At which share of Ge replaced by Sb does the lattice parameter a of SiGe2 (I-4m2) come to 4.01 Å, within 0.01 Å? The following runs with r2SCAN in VASP settle this. The workflow can run calculations only at 0, 5, 12.5 and 25 %.

The search begins with a run at 0 %, which gives 3.95 Å. The first run used the setting at one end of the available range, and its result was too low. That leaves only the settings on one side, so the workflow moves on to 12.5 %, which gives 4.01 Å. That is close enough to 4.01 Å to fall within the tolerance, and the search stops after two runs.